### Finding the pressure that gives Ba2TaBiO6 (R-3) a set minimum direct gap

At which pressure would the minimum direct gap of Ba2TaBiO6 (R-3) come to 2.468 eV, within 0.010 eV? We answered this with PBEsol runs in VASP 6.6.1. The available runs covered 0, 3, 6, 9 and 12 GPa and no other settings.

The search began at 3 GPa, with a result of 2.404 eV. The value was below the target, and the direction was not yet known, so we tried 6 GPa next. This gave 2.337 eV. A straight line through the last two runs reached the target at about 0.1 GPa. The nearest available setting was 0 GPa, which gave 2.470 eV. It was within the tolerance, so the search stopped there.